Finding the right biaxial strain in the (100) plane for a chosen mean nearest-neighbour distance in WMo (Pmmm)

We want the biaxial strain in the (100) plane at which WMo (Pmmm) has a mean nearest-neighbour distance of 2.691 Å, to within 0.002 Å, and we find it with PBEsol calculations in VASP 6.6.1. Runs are possible at -4.5, -3, -1.5 and 0 %, and at no other settings.

The search opens at 0 %, with a result of 2.722 Å. The value so far is too high. Since stretching a crystal usually moves its atoms apart, the next setting to try is -1.5 %, which gives 2.705 Å. The last two runs, joined by a straight line, reach the target at roughly -2.7 %. So the next run is at -3 %, the nearest setting available, giving 2.690 Å. That is within the tolerance, so the search ends here after three runs.